At which share of Zn replaced by Cd does the density of Mg2Zn4Se5S (P3m1) come to 4.538 g/cm³, within 0.020 g/cm³? Calculations with PBE in VASP 6.6.1 answer this. Runs are available only at the following settings: 0, 25, 50, 75 and 100 %.

At 50 %, the starting point, the result is 4.402 g/cm³.

The value is below the target, and a single run cannot tell the direction. A second run at 25 % gives 4.325 g/cm³.

Drawing a straight line through the last two results puts the target near 94 %. The closest setting on offer is 100 %, and it gives 4.538 g/cm³.

The result lies within the tolerance, and the search is finished.